The question is at which share of Te replaced by Se the lattice parameter a of ZnCu2GeTe4 (I-4) reaches 5.680 Å, within 0.020 Å. I answered it with SevenNet-l3i5 calculations in SevenNet. We can only run at 0, 25, 50, 75 and 100 %, which means the closest match among those is the best we can report.

Starting at 25 %, the result is 5.975 Å. The value is above the target, but a single run doesn't show the direction. A second run at 50 % gives 5.877 Å.

That moved the right way but not far enough, so the next run is further on, at 75 %. It gives 5.771 Å. The linear estimate from the last two runs is about 96 %. I used the nearest available setting, 100 %, and got 5.668 Å. That sits within the tolerance of the target, so no further runs are needed. Total: four runs.

All of the runs mentioned so far are collected here, oldest first:

```
share replaced (%),a (Å)
25,5.975
50,5.877
75,5.771
100,5.668
```